For RuSb2 (Pnnm), the question was at which biaxial strain in the (001) plane its volume per atom would equal 20.6 Å³, to within 0.1 Å³. Runs with PBEsol in VASP were made to answer it. Runs were possible at -2, -1, 0, +1 and +2 % and at no intermediate or further settings.

The search began at 0 %, which gave 21.0 Å³. Because stretching a crystal usually gives it more volume, and the value obtained so far was too high, the appropriate next setting was -2 %. It gave 20.4 Å³. Drawing a straight line through the last two results placed the target near -1.3 %. The closest setting available was -1 %, and it gave 20.7 Å³. The search was therefore finished, having reached 20.6 Å³ within the tolerance.